This search looked for a crystal among 9 crystals of three elements with a band gap of 2.1 eV, within 0.2 eV. The band gap was computed one candidate at a time, with PBE in SIESTA 5.4.2. The following table gives the mean nearest-neighbour distance of the candidates, which had been calculated earlier.

```
candidate                  mean nearest-neighbour distance (Å)
MgGa2O4 (R3m)                                           1.9696
Na2MoO4 (spinel)                                        1.9765
Ag2BiSb (P-6m2)                                         2.8843
NaHF2 (R-3m)                                            1.4508
SrCoO3 (cubic perovskite)                               2.0800
TiMoN (P2_1/c)                                          2.0526
Ge2N2O (Cmc2_1)                                         1.8295
TiTaRe2 (P4mm)                                          2.7257
RbNiCl3 (P6_3/mmc)                                      2.6205
```

Earlier results for crystals of three elements showed that those with a larger mean nearest-neighbour distance mostly had a smaller band gap, and this was used to guide the choice of candidates.

1. I started with SrCoO3, which gave 0.0 eV.
2. The value was too low. The next candidate therefore had a smaller mean nearest-neighbour distance: Ge2N2O, with 1.8295 Å, which gave 2.4 eV.
3. A linear estimate from the last two results placed the target at a mean nearest-neighbour distance of about 1.8608 Å. The nearest candidate left was MgGa2O4 (1.9696 Å), which gave 2.2 eV.

Since this was close enough to 2.1 eV, this crystal was the one looked for and the search ended after three runs.